Among 11 crystals that contain magnesium, we look for one with a maximum zone-centre phonon frequency without LO shift of 351.1 cm⁻¹ ± 20.0 cm⁻¹. Candidates are calculated one by one with r2SCAN in VASP 6.6.1.

The table lists the mean nearest-neighbour distance of each candidate, taken from earlier calculations.

| candidate | structure | mean nearest-neighbour distance (Å) |
|---|---|---|
| Mg3Sb2P4 | P-43m | 2.637 |
| Mg2Bi | antifluorite | 3.062 |
| MgCr2S4 | spinel | 2.422 |
| MgCd3TeSe3 | P3m1 | 2.650 |
| MgS | wurtzite | 2.446 |
| MgScGaC2 | P-4m2 | 2.254 |
| MgAlHC | P4/mmm | 2.131 |
| Mg3Te2Se | Imm2 | 2.653 |
| MgCd3Se2S2 | R3m | 2.563 |
| MgS | P6_3mc | 2.446 |
| MgSiN2 | I-42d | 1.835 |

Earlier calculations on crystals that contain magnesium show mean nearest-neighbour distances and maximum zone-centre phonon frequencies without LO shift mostly moving in opposite directions: a larger mean nearest-neighbour distance tends to come with a lower maximum zone-centre phonon frequency without LO shift. The search relies on this.

1. We begin with MgScGaC2. Its maximum zone-centre phonon frequency without LO shift comes out as 544.3 cm⁻¹.
2. Since the value exceeds the target, we pick MgS (wurtzite), with a larger mean nearest-neighbour distance of 2.446 Å. Its result is 342.1 cm⁻¹.

This crystal is the one that was looked for, so the search ends after two runs.